The problem is to find the biaxial strain in the (111) plane at which the in-plane stress of Si (diamond) reaches 2.0 GPa, within 0.4 GPa. Calculations with PBEsol in Quantum ESPRESSO are used to answer it. Calculations are available only at the following settings: -2, -1, +1 and +2 %.

At +2 %, the initial run gives 4.1 GPa. Because more stretching needs more tensile stress, a result that is too high tells us on which side of the current setting to look. The next run uses -1 % and yields -2.2 GPa. From a linear estimate based on the last two runs, the target should be reached at about +1.0 %. The run at +1 %, the nearest possible setting, gives 2.1 GPa. The target of 2.0 GPa is reached at +1 %, where the value is 2.1 GPa. The search took three runs in total.